Which of 12 crystals that contain magnesium has a band gap of 0.512 eV, within 0.080 eV? We calculate the band gap for one candidate at a time, with WC in SIESTA. All structures are first relaxed with r2SCAN. Only then do we compute the values. Each candidate comes with a known mean atomic mass, listed below.

| candidate | mean atomic mass (u) |
|---|---|
| Mg3ZnTe4 (Cmmm) | 81 |
| Mg5Te3Se2 (Cm) | 66 |
| K2MgC2O6 (R-3m) | 20 |
| Mg2ZnCd3S6 (P2/m) | 54 |
| SrMg2Sb2 (P-3m1) | 76 |
| Mg2Zn2Te3S (Pmm2) | 74 |
| MgZnSn2As4 (I-4) | 78 |
| MgZnSn2As4 (I-42m) | 78 |
| SrMg2As2 (P-3m1) | 57 |
| MgHgTe2 (R3m) | 120 |
| MgZnO2 (I4_1/amd) | 30 |
| LaMgPO (R-3m) | 53 |

Among crystals that contain magnesium, a higher mean atomic mass mostly goes with a smaller band gap, as earlier results show. This guides our next pick.

Mg5Te3Se2 goes first. It gives 2.198 eV. Too high. MgHgTe2 has a higher mean atomic mass, 120 u. Its result is 0.474 eV. This is within the tolerance of the target, and the search stops after two runs.